We look among 13 sheets that contain tellurium for one with an electron affinity of 3.882 eV, within 0.040 eV. The candidates are calculated one after the other with LDA, using GPAW. Before these calculations, the structures were relaxed with rev-vdW-DF2.

Previous calculations provide the band gap of each candidate, and the table below gathers them together.

```
candidate,form,band gap (eV)
Ge4TeSeS2,single layer,1.11
WTeSe,2 layers,1.12
GeBi2Te4,"parallel, Te over a deeper Te",0.57
WTe2,"parallel, Te over Te",1.07
WMoTe2Se2,single layer,1.26
GeSnTeSe,4 layers,0.57
WMoTe4,3 layers,0.87
Sb2Te2Se,2 layers,0.17
GeSnTe2,single layer,0.76
CrSiTe3,2 layers,0.40
Sn4TeSe2S,2 layers,0.38
Ge2Bi3SbTe8,single layer,0.88
MoTe2,"parallel, Te over Te",1.04
```

Since earlier results for sheets that contain tellurium show the electron affinity mostly to be smaller when the band gap is larger, the candidates are chosen with this in mind. We start with Ge4TeSeS2. Its electron affinity is 3.642 eV. As the result lies below the target, the next choice is Ge2Bi3SbTe8, with a smaller band gap of 0.88 eV. It gives 4.476 eV. Assuming a straight line through the last two results gives an estimated band gap of 1.04 eV. Of the candidates still open, MoTe2, with 1.04 eV, is closest. It gives 4.035 eV. Since the value exceeds the target, the next candidate should have a larger band gap. This is WTe2, at 1.07 eV, which yields 3.865 eV. This is the crystal that was sought, so the search stops after four runs.